# How the volume per atom of LaCo2Ge2 (I4/mmm) depends on biaxial strain in the (001) plane: status of the search

I am looking for the biaxial strain in the (001) plane at which the volume per atom of LaCo2Ge2 (I4/mmm) comes to 16.18 Å³ (within 0.02 Å³), using PET-OMAD-S in UPET 0.3.1. My runs are restricted to -2.25, -1.5, -0.75 and 0 %.

My first calculation was at 0 %. The result is 16.51 Å³. The value so far was too high. Since stretching a crystal usually gives it more volume, I moved to -1.5 %, on the side this points to, and obtained 16.28 Å³. On a linear estimate through the last two runs, the target lies at about -2.15 %. I used -2.25 %, the nearest available, and obtained 16.18 Å³. The run at -2.25 % gives 16.18 Å³, which meets the target. I needed three runs.